### Search over pressure for a set lattice parameter c of ZrHfO4 (Pc)

Question: at which pressure does the lattice parameter c of ZrHfO4 (Pc) reach 5.2875 Å, within 0.0040 Å? Calculations with PBE in the unnamed code are used to find out. We can set up runs at 0, 1.5, 3 and 4.5 GPa and at no other setting.

The first setting tried is 1.5 GPa, which gives 5.3438 Å. Pressure usually shortens the lattice parameters. With the value too high, that points to 4.5 GPa as the next setting. Result: 5.2900 Å. This meets the target of 5.2875 Å. Search ends.